### Band gap among films that contain gallium

The aim is to find, among 13 films that contain gallium, one with a band gap of 1.47 eV within 0.08 eV. Candidates are calculated one after the other with PBE in the unnamed plane-wave code.

The following table gives each candidate with its mean nearest-neighbour distance, taken from earlier calculations.

```
candidate,crystal structure,film,mean nearest-neighbour distance (Å)
AlGaCu2O4(11-20),P-3m1,4.4 Å,1.83
Al5GaAs6(10-10),P31m,12.1 Å,2.45
Al2Ga3P5(11-20),R3m,3.9 Å,2.30
GaNi2As(010),Pmn2_1,10.9 Å,2.37
GaInSb2(11-20),R3m,9.1 Å,2.73
GaInSbAs(11-20),R3m,6.6 Å,2.61
Ga2InAu2(0001),P6_3/mmc,19.7 Å,2.68
AlGaBAs3(11-20),P3m1,9.6 Å,2.26
Ga2Ag2S3O(110),–,"8 Å, O at the surface",2.17
Al4Ga6Sb5P5(11-20),–,"9 Å, P at the surface",2.48
Ga3InP4(11-20),P3m1,9.9 Å,2.38
AlGaO3(11-20),R-3,9.9 Å,1.86
AlGaIn3Sb3N2(010),Cm,4.0 Å,2.19
```

For films that contain gallium, earlier results indicate that the band gap is mostly smaller where the mean nearest-neighbour distance is larger. The choice of candidates follows this. The first candidate is Al5GaAs6(10-10), with a band gap of 1.34 eV. The value is too low, so we turn to Ga3InP4(11-20), whose mean nearest-neighbour distance is smaller at 2.38 Å. Its result is 1.51 eV. This result lies within the tolerance, so this crystal is the one looked for.